What share of Sn replaced by Zr brings the volume per atom of TiSn3S8 (R-3m) to 22.825 Å³, within 0.030 Å³? This was settled by calculations with PET-OMat-S, using UPET. The answer has to be looked for among 0, 33.3, 66.7 and 100 %, since runs are possible at these settings only.

First, a run at 0 % was made, giving 23.411 Å³. Since the first run already used an extreme setting and its value came out too high, the search could only continue in one direction. The next run was made at 66.7 %, which gave 23.206 Å³. The direction was right but the step too short, so the search went on to 100 %, which gave 22.829 Å³. This agrees with the target of 22.825 Å³ within the tolerance. In total, three runs were made.